**Finding the pressure that gives RbLaO2 (R-3m) a chosen band gap**

This example asks at which pressure the band gap of RbLaO2 (R-3m) equals 3.262 eV, to within 0.010 eV. We answer it by calculations in VASP 6.6.1 with PBEsol. Calculations are available only at the following settings: 0, 2.5, 5 and 7.5 GPa.

The first run, at 5 GPa, gives 3.176 eV. This lies below the target. To learn which way the value moves, we add a run at 7.5 GPa, and it gives 3.087 eV.

A linear estimate from the last two runs puts the target at about 2.6 GPa. The nearest setting we can use is 2.5 GPa, and it gives 3.264 eV. The search therefore ends after three runs, since the result is within the tolerance.